We look for a crystal with a minimum direct gap of 6.176 eV within 0.200 eV among 12 crystals of space group P-6m2. Each candidate gets its own r2SCAN+D3(BJ) calculation in the unnamed code. The table below lists the known mean atomic mass of each candidate.

```
candidate  mean atomic mass (u)
SiCO4                      17.3
AlBPN                      20.7
LaYO3                      55.2
SiGeO4                     27.5
GaHgSeS                    95.3
K3Na3Bi2                   75.5
TiSnS4                     49.1
GaTlSeS                    96.3
InTe                      121.2
LiBiO2                     62.0
MoSeS                      69.0
GaInTeSe                   97.8
```

Among crystals of space group P-6m2, a higher mean atomic mass mostly goes with a smaller minimum direct gap, according to earlier results. This guides our choice of candidates.

1. The first candidate is MoSeS, and its minimum direct gap comes out as 0.845 eV.
2. The result falls short of the target. Next comes SiCO4, whose mean atomic mass is lower at 17.3 u, and it yields 6.168 eV.

That matches the target 6.176 eV within the tolerance, and the search stops at this crystal after two runs.